## Finding the pressure that gives Sr2AlBiO6 (Fm-3m) the wanted minimum direct gap

The question is at which pressure the minimum direct gap of Sr2AlBiO6 (Fm-3m) reaches 0.77 eV, within 0.03 eV. I answered it with PBE calculations in GPAW 26.7.0. The crystal structures had been relaxed beforehand with r2SCAN, a different method from the one used here. I can only run it at 0, 3, 6 and 9 GPa.

I started at 0 GPa. That gives 0.42 eV. Since the first run already used a setting at the end of the range, there was nowhere to go but back. Its value had been too low. I moved to 6 GPa. That run gives 0.76 eV. This one is within the tolerance. The search is finished.